## Search for the pressure that gives In4SiO8 (C2/m) the wanted density

Here the question is at what pressure the density of In4SiO8 (C2/m) comes to 5.86 g/cm³ within 0.02 g/cm³, and it is answered by MACE-MPA-0 calculations run in MACE. At 0, 1.5, 3 and 4.5 GPa, and at no other setting, runs could be performed.

Starting at 0 GPa, the calculation yields 5.76 g/cm³. Given that pressure raises the density, and that the value so far is too low, the next setting is 3 GPa. It gives 5.99 g/cm³. The linear estimate based on the last two runs is about 1.3 GPa. Running at the nearest available setting, 1.5 GPa, yields 5.87 g/cm³. With this value inside the tolerance, the search is complete.